The target is a lattice parameter c of 11.8736 Å for CrWN2 (P3m1), within 0.0700 Å. I varied the share of N replaced by P and calculated each setting with PET-OMat-S in UPET. I can only run it at 0, 25, 50, 75 and 100 %.

I started at 0 %. That gives 11.0024 Å. My first run sat at the very end of the available settings. Its value came out too low. So the search can only move in one direction. I ran 50 % next. The result is 12.0830 Å. The results at 0 % and 50 % bracket the target. The next run was at 25 %, in between, and gives 11.7112 Å. Between the neighbouring settings 25 % and 50 %, the result passes through 11.8736 Å. Neither of them lands within the tolerance, though. 25 % comes closest, with 11.7112 Å. If the result changed linearly between them, the target would sit at roughly 36 %.